At which biaxial strain in the (11-20) plane does the band gap of CdS (NiAs type) come to 0.23 eV, within 0.01 eV? Calculations with PBEsol in Quantum ESPRESSO 7.5 answer this. The calculations were performed on crystal structures previously relaxed with PBE. Runs are possible at 0, +1, +2 and +3 % and at no other setting.

At +1 %, the first calculation gives 0.30 eV.

The value is too high, and a single run does not indicate the direction. A second run at +2 % therefore follows, and it gives 0.23 eV. That is within the accepted range of the target, so the search finishes here.